The aim is to find the biaxial strain in its plane at which the ionisation energy of Sn2TeSe (single layer) reaches 4.39 eV, within 0.02 eV. Calculations with LDA in GPAW answer this. The atomic positions and cell shapes were taken from a prior HSE06 relaxation. Calculations could be carried out at -1, 0, +1 and +2 % and at no other settings.

Run one is at +2 %, with a result of 4.79 eV. Since the first setting lies at one end of the range, a result that is too high leaves only one side open. The search moves to 0 %. This run gives 4.54 eV. By a linear estimate, the target lies at roughly -1.2 %. The run is made at -1 %, the nearest available setting. It returns 4.40 eV. The result is within the tolerance. No further runs are needed.